I want to know at what share of S replaced by Se the ionisation energy of ZrS2 (single layer) comes to 6.2 eV, within 0.1 eV, and I determine this from PBE calculations run in Quantum ESPRESSO 7.5. Runs are available only at 0, 25, 50, 75 and 100 %.

A first calculation at 75 % yields 5.8 eV. That is too low, and one run does not tell me which direction to go, so I tried 25 % next. It gives 6.2 eV. That meets the target within tolerance. I ended the search after two runs.